## Tuning the volume per atom of ZrHfTi2O8 (Pm) by strain along [010] under uniaxial stress

We determine the strain along [010] under uniaxial stress for which the volume per atom of ZrHfTi2O8 (Pm) equals 19.12 Å³ within 0.01 Å³, and we do so by running PET-OMat-S calculations in UPET. For this question, the available settings are -0.75, 0, +0.75 and +1.5 %, and we cannot compute any values in between.

The search starts at +0.75 %, where the result is 19.05 Å³. The current value is too low, and stretching a crystal usually gives it more volume. The next setting is therefore +1.5 %. It returns 19.12 Å³. The search stops here, with two runs in total, because this value matches 19.12 Å³ closely enough.